We ask at which biaxial strain in the (001) plane the mean nearest-neighbour distance of Si4GeSnC4 (Imm2) reaches 1.9982 Å, within 0.0020 Å, and answer with MACE-MPA-0 calculations in MACE 0.3.16. Here the calculation accepts only a few settings, namely -2, -1, 0, +1 and +2 %.

The first run, at 0 %, gives 1.9894 Å. So far the result is too low. We know that stretching a crystal usually moves its atoms apart. This points us to +2 %, and the run there gives 2.0056 Å.

A straight line through the last two runs reaches the target at about +1.1 %. The nearest available setting is +1 %, which gives 1.9973 Å. This result meets the target within the tolerance, and the search ends.